### Dependence of the minimum direct gap of MgTe (wurtzite) on the thickness of a film with (11-20) faces

To find the thickness of a film with (11-20) faces for which the minimum direct gap of MgTe (wurtzite) is 3.031 eV (within 0.020 eV), I ran a series of PBE calculations in VASP. Only 4.6, 6.9, 9.2 and 11.5 Å can be used as settings.

At 9.2 Å, the first calculation yields 2.663 eV.

This is below the target, and a single run does not show which way to go, so I made a second run at 6.9 Å. It gives 2.685 eV.

That moved the result toward the target without reaching it, so the next run was further along, at 4.6 Å. It yields 3.024 eV.

This is within the tolerance of the target, so I stopped the search here.